### Target elastic constant C13: a search across crystals of space group P4_2/mmc

I looked for a crystal among 9 crystals of space group P4_2/mmc with an elastic constant C13 of 88 GPa, within 5 GPa, calculating the elastic constant C13 for one candidate at a time with r2SCAN in VASP. For reference, the candidates and their mean nearest-neighbour distance, known from earlier calculations, are:

| candidate | mean nearest-neighbour distance (Å) |
|---|---|
| SnSe | 2.8082 |
| PbS | 2.8324 |
| NiO | 1.8694 |
| PdO | 2.0340 |
| PtS | 2.3217 |
| AgO | 2.1308 |
| PbO | 2.3867 |
| CuO | 1.9360 |
| PtSe | 2.4400 |

For crystals of space group P4_2/mmc, earlier calculations show that the elastic constant C13 mostly falls as the mean nearest-neighbour distance rises: a larger mean nearest-neighbour distance usually comes with a lower elastic constant C13. This guided my choice.

The elastic constant C13 of PbS, the first candidate, is 30 GPa.

Since the result falls short of the target, the next candidate has a smaller mean nearest-neighbour distance. I took PtSe (2.4400 Å) and obtained 108 GPa.

The value is above the target. Moving to a larger mean nearest-neighbour distance, I calculated SnSe, whose mean nearest-neighbour distance is 2.8082 Å, and found 30 GPa.

The closest value I obtained was 108 GPa, for PtSe. Taken together with the rule used to guide the search, the results so far place the mean nearest-neighbour distance of the wanted crystal between 2.4400 Å and 2.8082 Å. Because none of the remaining untried candidates lies in that window, the search ends here without a match.